Problem: find the pressure at which the change in volume per atom of Li2TaSbO6 (R3) reaches −7.61 % within 0.30 %. The change in volume per atom is calculated with vdW-DF-cx in SIESTA 5.4.2. Only the settings 3, 6, 9 and 12 GPa can be computed.

Starting at 9 GPa, the result is −5.97 %. Result above target, direction unknown. Second run at 6 GPa: −4.12 %. Assuming a straight line through the last two results, the target lies near 11.7 GPa. The run is made at the closest available setting, 12 GPa, and gives −7.65 %. The result lies within the tolerance, so the search ends here.